At what pressure does the maximum atomic spin moment of MgCoAu (Amm2) reach 1.924 μB, to within 0.005 μB? We answer this with calculations using r2SCAN in the unnamed code. All geometries were taken from earlier relaxations with PBE. We are restricted to the settings 0, 2.5, 5 and 10 GPa, since runs are possible at these and at no others.

The first run, at 10 GPa, gives 1.819 μB. With the first run made at a limit of the range and its value too low, settings on only one side are left for consideration. 5 GPa is selected next. The result is 1.869 μB. A straight line through the last two runs reaches the target at about −0.5 GPa. The nearest available setting is 0 GPa, which gives 1.923 μB. The value is now close enough to 1.924 μB, and no further runs are needed.